I searched for the biaxial strain in the (001) plane at which the in-plane stress of SnPb4Te3S2 (C2/m) is 1.038 GPa, give or take 0.100 GPa, using LDA in SIESTA 5.4.2. Only -1, -0.5, +0.5 and +1 % are available as settings for these runs.

I started at +0.5 %, which gave 0.557 GPa. With the current value too low, and given that more stretching needs more tensile stress, the sensible next step was +1 %. It produced 1.081 GPa. Since that falls inside the tolerance, no further runs were needed. In total it took two runs.